# Lattice parameter c of In4AsP3 (I2_12_12_1) as a function of share of In replaced by Al

This part of the data set records a search for the share of In replaced by Al that brings the lattice parameter c of In4AsP3 (I2_12_12_1) to 23.7761 Å, to within 0.0900 Å, using calculations with PET-MAD-S 1.6+D3(BJ) in UPET. Runs can be carried out at 0, 12.5, 62.5, 87.5 and 100 % and at no other settings.

The first run, at 12.5 %, gives 23.5096 Å.

Being too low, this first value calls for a second run to find the direction. At 0 % the result is 23.7280 Å. This meets the target of 23.7761 Å within the tolerance, and the search stopped after two runs in total.